# Searching crystals of four elements for a given band gap

Target: a band gap of 4.27 eV, give or take 0.20 eV. Candidates: 11 crystals of four elements. Method: PBE in Quantum ESPRESSO 7.5, one crystal per run. Structure relaxation was done separately, with PBEsol.

Known beforehand, the mean atomic mass of the candidates:

```
candidate   structure  mean atomic mass (u)
Ba2ZrTiO6        Amm2                    51
ScInC3N6          R3c                    25
YAgSeO            R3m                    73
CdSnPN           P3m1                    69
LuYTa2O8           P2                    63
Zr4Al2SbP          Pm                    71
NaLiAl2O4      C222_1                    18
GaCuTeS          Aem2                    73
HfSi2SnO8        Imm2                    40
CoNi2IrSi8       R-3m                    49
Cs2VPbCl6       Fm-3m                    74
```

Among crystals of four elements, a higher mean atomic mass has mostly gone with a smaller band gap in earlier results, so the search uses that.

We start with Ba2ZrTiO6, which gives 2.83 eV. The value falls short. A lower mean atomic mass should help, so HfSi2SnO8, at 40 u. It gives 2.92 eV. Too low. So next a crystal with a lower mean atomic mass: ScInC3N6, whose mean atomic mass is 25 u. It gives 2.76 eV. ScInC3N6 moves us away from the target instead of toward it. The mean atomic mass alone does not settle it. We go on searching. Since that is too low, we pick a crystal with a lower mean atomic mass, namely NaLiAl2O4 at 18 u. It gives 4.20 eV. That matches the target of 4.27 eV, so this crystal is the one, found after four runs.